# A search over biaxial strain in the (001) plane for a chosen static permittivity of Li2O (antifluorite)

Calculations with PBE in Quantum ESPRESSO were used to determine at which biaxial strain in the (001) plane the static permittivity of Li2O (antifluorite) came to 8.41, within 0.09. Only the settings 0, +1.2, +2.4 and +3.6 % were available for the runs.

The search began at +3.6 %, which gave 9.08. At the outermost setting the value was too high. This left the settings on one side only, and of these +2.4 % was taken next. It gave 8.60.

Since the last step had not gone far enough, the search continued in the same direction to +1.2 %, which gave 8.16. Although the target of 8.41 fell between the results for the neighbouring settings +1.2 % and +2.4 %, both missed it by more than the tolerance. The best of them was +2.4 %, which gave 8.60. A linear estimate put the target at about +1.9 %.